For MgCdSn2O6 (R3), the question is which pressure gives a band gap of 1.55 eV, to within 0.01 eV. It is answered with LDA calculations in CP2K 2026.2. All structures were relaxed with PBEsol before these calculations. No settings other than 0, 2.5, 5 and 10 GPa are available for calculation.

The first run, at 2.5 GPa, gives 1.63 eV. This is too high, and one run does not show which way to move, so a second run is made at 10 GPa. It gives 1.84 eV. The straight line through the two most recent runs meets the target at about -0.4 GPa. At 0 GPa, the nearest setting, the result is 1.55 eV. This is within the tolerance, so the search ends.